Calculations with PBE in GPAW are used to determine the biaxial strain in its plane at which SnSb2Te4 (single layer) has a maximum zone-centre phonon frequency without LO shift of 166 cm⁻¹, to within 1 cm⁻¹. Calculations are available only at the following settings: -0.8, 0, +0.8 and +1.6 %.

We begin at 0 %, where the calculation yields 163 cm⁻¹.

As the result is too low and the direction of change is not yet known, a second calculation at -0.8 % follows, giving 166 cm⁻¹. That result is close enough to the target, so no further runs are needed. In total the search took two runs.